From 12 crystals of space group R3m, a crystal is to be identified whose maximum zone-centre phonon frequency without LO shift is 395.25 cm⁻¹, within 20.00 cm⁻¹. The maximum zone-centre phonon frequency without LO shift is obtained one candidate at a time from SevenNet-l3i5 calculations in SevenNet.

Already known for all candidates is the mean atomic mass, listed in the table below.

```
candidate   mean atomic mass (u)
Si3Sn7                      91.5
Al5As2P3                    37.8
Ge4Sn5Pb                   109.1
InGaZnO4                    44.8
AgPd2Sn                    109.9
LiFe6Ge3Sn                  61.7
HfNbSiC                     77.9
Zr2Hf3C4N                   78.0
GaInAsN                     68.4
MgHg3Se2S2                 106.0
Zr5AlSiC3                   54.7
V4SeS7                      42.3
```

The choice is guided by earlier results for crystals of space group R3m: where the mean atomic mass is higher, the maximum zone-centre phonon frequency without LO shift mostly takes a smaller value.

The first candidate is InGaZnO4, whose maximum zone-centre phonon frequency without LO shift comes out as 599.99 cm⁻¹. To lower the result, the search moves to a higher mean atomic mass: Zr2Hf3C4N, with 78.0 u, gives 660.65 cm⁻¹. Against the rule of thumb, the result for Zr2Hf3C4N lies further from the target. Evidently the mean atomic mass does not account for everything, and the search goes on. Since the value is too high, a candidate with a higher mean atomic mass is chosen, namely AgPd2Sn (109.9 u). The calculation gives 164.79 cm⁻¹. The last two results, joined by a straight line, point to a mean atomic mass of about 95.1 u. The nearest candidate left is Si3Sn7 (91.5 u), which gives 404.52 cm⁻¹. This crystal therefore satisfies the condition, and the search ends after four runs.